Using LDA in VASP, we go through 13 films with (110) faces one by one, looking for an ionisation energy of 7.8 eV within 0.2 eV. Before these calculations, all structures were relaxed with PBEsol.

The table below lists the band gap for each candidate, taken from earlier calculations.

```
candidate     crystal structure                    film  band gap (eV)
ScN(110)              rock salt                   9.5 Å          0.273
HfTiO4(110)              Pmc2_1                   7.1 Å          3.451
Cu4SO(110)                P-43m                   6.4 Å          0.632
Hg2TeSe(110)             Pmc2_1                   3.9 Å          0.862
SiGeO4(110)              C222_1                  15.0 Å          3.884
GeSnO4(110)              I4_1md                   6.9 Å          1.797
LiAsSe2(110)               C2/m                   5.4 Å          0.390
SiO2(110)                     –  11 Å, O at the surface          3.603
InN(110)            zinc blende                   3.5 Å          1.149
SrO(110)              rock salt                   3.6 Å          1.935
Rb4HCl3(110)             P4/mmm                  16.1 Å          2.772
Y2Si2O7(110)               C2/m                  16.1 Å          4.157
MgO(110)              rock salt                   8.9 Å          2.053
```

In earlier results for films with (110) faces, the ones whose band gap is larger mostly have an ionisation energy that is higher, so the band gap is a useful guide here. Our first calculation is for SiGeO4(110) and gives 8.6 eV. The result is too high, so the next band gap should be smaller. HfTiO4(110) has 3.451 eV. It gives 7.9 eV. This crystal meets the requirement, which finishes the search after two runs.